Crystals of space group Imm2 screened for a prescribed mean nearest-neighbour distance

The aim is to identify which of 10 crystals of space group Imm2 has a mean nearest-neighbour distance of 2.537 Å within 0.020 Å. Candidates are calculated one after another with LDA in CP2K 2026.2.

The candidates are listed below together with their mean atomic mass, which is known beforehand.

| candidate | mean atomic mass (u) |
|---|---|
| Zn2CdO3 | 48.5 |
| Mg5ZnCdSe7 | 60.9 |
| MgCd2Se2S | 73.2 |
| Al4GaSb5 | 78.6 |
| Cd3SeS2 | 80.1 |
| SiGe2Sn3 | 88.2 |
| CdHg2S3 | 101.6 |
| Si5Ge4C | 44.3 |
| Sc2AlIn2N5 | 41.7 |
| ScPb2SbO6 | 67.7 |

In earlier results for crystals of space group Imm2, the mean nearest-neighbour distance is mostly larger when the mean atomic mass is higher. The selection of candidates is based on this. A first calculation is made for Zn2CdO3, yielding 1.986 Å. A higher mean atomic mass is sought in the next candidate because the last result lies below the target. This leads to SiGe2Sn3, with 88.2 u, which gives 2.550 Å. This crystal is therefore accepted as the one looked for, and the search is concluded.